Task: determine the share of Cl replaced by Br for which the electron affinity of InCl (single layer) equals 2.557 eV to within 0.005 eV, using rSCAN calculations in GPAW. Structural relaxation had been carried out beforehand with PBEsol. The available settings are 0, 25, 75 and 100 %. Runs cannot be performed anywhere else.

Run 1 at 25 %: 2.508 eV. Since the result falls short of the target and one run gives no direction, we next try 100 % and obtain 2.591 eV.

Linearly, the target would lie at about 69 %. The closest setting available is 75 %. It gives 2.560 eV. That lies within the tolerance, and the search is complete after three runs.